Our question is this: which strain along [11-20] under uniaxial stress brings the minimum direct gap of MoSeS (R3m) to 1.357 eV, to within 0.008 eV? To find out, we run calculations with GFN1-xTB in tblite 0.8.0. Only the settings -2, -1, +1 and +2 % can be used for the runs, so we have to pick from this list.

The calculation at +1 % comes first and gives 1.280 eV. That is too low, and one run alone does not tell us which way to go, so we make a second run at -2 %. It gives 1.394 eV. Following a straight line through the last two runs, the target should be at about -1.0 %. So we try -1 %, the nearest available setting, and get 1.355 eV. That is close enough to the target of 1.357 eV, so the search stops here after three runs.